Which of 11 crystals that contain vanadium has a formation energy of −1.475 eV/atom, within 0.100 eV/atom? To answer this, the formation energy is calculated for one candidate at a time with PBE in VASP. For every candidate, the mean atomic mass is known in advance:

| candidate | structure | mean atomic mass (u) |
|---|---|---|
| HfVO4 | I4_1md | 48.90 |
| Nb2V2Fe2Sn5 | Ibam | 90.27 |
| VMoN2 | Pmm2 | 43.73 |
| V4Ga7Fe4 | I4/mmm | 61.01 |
| VPt2Si3 | Pmc2_1 | 87.56 |
| TaVO5 | Cmmm | 44.56 |
| Sr4VAlO8 | C2/m | 39.74 |
| Ba6SrV10 | R-3m | 83.59 |
| YVCo3C | P6/mmm | 54.78 |
| Hf2TiVN4 | Cmmm | 63.98 |
| Hf2TiVSe8 | Pm | 90.63 |

For crystals that contain vanadium, previous results indicate that the mean atomic mass and the formation energy tend to rise together, a higher mean atomic mass mostly accompanying a higher formation energy. The next candidate is chosen with this in mind. For HfVO4, the first candidate, the formation energy comes out at −2.891 eV/atom. Since the result falls short of the target, Hf2TiVN4 is chosen next for its higher mean atomic mass of 63.98 u. Its value is −1.534 eV/atom. This crystal matches the target within the tolerance and is the one sought.